We calculate the pressure of PbS (rock salt) with BLYP in the unnamed plane-wave code at several values of the volume per atom until it equals 5.9 GPa within 0.4 GPa. The calculations can be run at 26.086, 27.767, 29.503 and 30.082 Å³ and at no other setting.

The first run, at 30.082 Å³, gives -1.7 GPa. The current value is too low. As a smaller volume means a higher pressure, 29.503 Å³ is the setting to try next. It gives -0.9 GPa. The trend is right but too small, so 26.086 Å³ follows and gives 5.9 GPa. This matches 5.9 GPa within the tolerance. The search ends after three runs.

Here are the runs in the order they were carried out.

<table>
<tr><th>volume per atom (Å³)</th><th>pressure (GPa)</th></tr>
<tr><td>30.082</td><td>-1.7</td></tr>
<tr><td>29.503</td><td>-0.9</td></tr>
<tr><td>26.086</td><td>5.9</td></tr>
</table>